Finding the strain along [100] under uniaxial stress that gives Sc2GeTe2Se2 (I-4m2) the required volume per atom

Target: a volume per atom of 25.700 Å³ for Sc2GeTe2Se2 (I-4m2), within 0.040 Å³. Setting varied: strain along [100] under uniaxial stress. Method: PBEsol in VASP. Keep in mind that the calculations are available at 0, +1, +2 and +3 % and at no other settings.

We start at 0 %. This gives 25.591 Å³. At this point the result is too low. It is known that stretching a crystal usually gives it more volume. Following that, the next run uses +2 %, and the value there is 25.992 Å³.

The last two runs suggest, by a straight line, a setting of about +0.5 %. At +1 %, the closest available, the result is 25.790 Å³. No setting meets the tolerance. The target of 25.700 Å³ lies between the results for 0 % and +1 %, which are neighbours among the available settings, but neither is close enough. The closest is +1 %, at 25.790 Å³. A straight line between the two results reaches the target at about +0.5 %.